Among 9 crystals that contain germanium, we search for an effective electron mass of 0.48 mₑ, with a tolerance of 0.04 mₑ. The effective electron mass is calculated for one candidate after another, with LDA in VASP 6.6.1.

The table below lists the minimum direct gap of each candidate. These values come from earlier calculations.

```
candidate,minimum direct gap (eV)
SiGe2SnO8 (Immm),2.066
Si5GeN8 (Pm),4.219
LiGe3P3 (Pmc2_1),1.007
SiGeO4 (I-4m2),4.183
MgZnGe2O6 (R3),3.318
SiGeN2O (Cm),3.653
ZrHfSiGeO8 (I-4m2),4.974
NbAlSiGeO8 (I-4m2),3.848
HfGe2SnO8 (I-4m2),2.487
```

Among crystals that contain germanium, a larger minimum direct gap mostly goes with a larger effective electron mass. This is known from earlier results. It guided my choice. The first candidate is HfGe2SnO8. Its effective electron mass comes out as 0.30 mₑ. This is too low. So we pick a crystal with a larger minimum direct gap: MgZnGe2O6, with 3.318 eV. It gives 0.30 mₑ. The value is too low, so the next crystal needs a larger minimum direct gap. We try NbAlSiGeO8 (3.848 eV) and get 1.54 mₑ. A straight line through the last two results puts the target at a minimum direct gap of about 3.395 eV. Of the crystals left, SiGeN2O comes closest, at 3.653 eV. It gives 0.47 mₑ. That matches the target of 0.48 mₑ within the tolerance. The search ends with this crystal.